The task is to find, among 13 crystals that contain sodium, a crystal whose mean nearest-neighbour distance is 1.427 Å, within 0.060 Å. Each candidate is calculated in turn with MACE-MPA-0 as implemented in MACE. The following table gives the mean atomic mass, which is known for all candidates.

```
candidate             mean atomic mass (u)
NaScMn2O6 (I-42m)                       27
NaGa4 (I4/mmm)                          60
NaLi2TlTe3 (P4/mmm)                     89
KNaTe (Pnma)                            63
Na3BiO4 (P2/c)                          43
KNaSe (Pnma)                            47
NaBiO2 (P6_3/mmc)                       66
NaLiMn2Se4 (Pm)                         57
Na2SnBi5 (I4/mmm)                      151
Na4SiCO6 (C2)                           19
Na2Hf2O5 (P4/mmm)                       54
NaH2N (I-4)                             10
NaLi2Ga3Se3S3 (P31m)                    48
```

For crystals that contain sodium, earlier results indicate that the mean nearest-neighbour distance is mostly larger when the mean atomic mass is higher. The search makes use of this.

For NaGa4, the first candidate, the mean nearest-neighbour distance comes out as 2.725 Å. Because this is too high, the search moves to NaH2N, a crystal with a lower mean atomic mass of 10 u. Its result is 1.397 Å. No further crystals need to be examined, since this one meets the target within the tolerance.